Which of the films that contain tellurium has the ionisation energy I was after

The question is which of 9 films that contain tellurium has an ionisation energy of 4.33 eV, within 0.04 eV. I calculated the ionisation energy one candidate at a time with PBE in CP2K 2026.2.

Earlier calculations give the band gap of each candidate, listed in the table below.

```
candidate,crystal structure,film,band gap (eV)
Pb3TeSe2(100),Immm,12.8 Å,0.97
Sb4Te5Se(010),Cm,6.3 Å,0.53
Ge5Te4S(010),Cm,8.3 Å,0.87
TeO2(001),P2_12_12_1,13.2 Å,2.94
Pb3TeSeS(11-20),P3m1,4.4 Å,1.51
SnPb4Te2Se3(11-20),R3m,6.7 Å,0.58
SrTe2(001),Pa-3,11.9 Å,1.46
ZnCdTe2(11-20),R3m,4.5 Å,2.16
Sn4PbTe4Se(100),I4mm,6.8 Å,0.24
```

Earlier results for films that contain tellurium suggest that the ionisation energy is mostly higher when the band gap is larger. That guided my choice.

First I calculated ZnCdTe2(11-20) and got 5.39 eV.

With the value too high, the next candidate is Pb3TeSe2(100), with a smaller band gap (0.97 eV). It yields 4.58 eV.

Linearly, the last two results point to a band gap of about 0.60 eV. The nearest remaining crystal is SnPb4Te2Se3(11-20) with 0.58 eV. It comes out at 4.52 eV.

This is too high, so a crystal with a smaller band gap is next: Sn4PbTe4Se(100), with 0.24 eV. It gives 4.36 eV.

This is the one, and the search ends here.